Among 8 films that contain lead, we want one whose density of states near the Fermi level is 0.476 states/eV per atom, within 0.020 states/eV per atom. The density of states near the Fermi level is calculated for each candidate in turn, with PBEsol in the unnamed plane-wave code.

Here is the mean nearest-neighbour distance of each candidate, taken from earlier calculations:

```
candidate           crystal structure                     film  mean nearest-neighbour distance (Å)
Ge3Pb(11-20)                     P3m1                   10.5 Å                               2.5737
SiGe3SnPb2C(010)                 Amm2                   12.4 Å                               2.3615
Ge4Sn3Pb(100)                       –  11 Å, Pb at the surface                               2.7248
Th2Sn3Pb3(111)                      –  11 Å, Sn at the surface                               3.2487
YbPbTe2(001)                        –  12 Å, Pb at the surface                               3.0754
Ti7Ru14Si5Pb2(110)                  –  15 Å, Pb at the surface                               2.5425
SnPb3(0001)                  P6_3/mmc                   11.3 Å                               3.2801
Th5Sn2Pb3(11-20)                    –   9 Å, Sn at the surface                               3.2757
```

Among films that contain lead, those with a larger mean nearest-neighbour distance mostly have a higher density of states near the Fermi level as well, judging by earlier results. That shapes which candidate we try. We start with Th5Sn2Pb3(11-20). Its density of states near the Fermi level is 0.839 states/eV per atom. The result is above target, so a smaller mean nearest-neighbour distance is called for. YbPbTe2(001) has 3.0754 Å and comes out at 2.159 states/eV per atom. Against the rule of thumb, YbPbTe2(001) ends up further from the target. Mean nearest-neighbour distance is only part of the picture, so the search goes on. Since the value is too high, we try SiGe3SnPb2C(010), which has a smaller mean nearest-neighbour distance of 2.3615 Å. Result: 0.374 states/eV per atom. Too low. Next is Ti7Ru14Si5Pb2(110), whose mean nearest-neighbour distance is larger at 2.5425 Å, and it gives 0.482 states/eV per atom. Done. Ti7Ru14Si5Pb2(110) gives 0.482 states/eV per atom, close enough to 0.476 states/eV per atom, and it took four runs.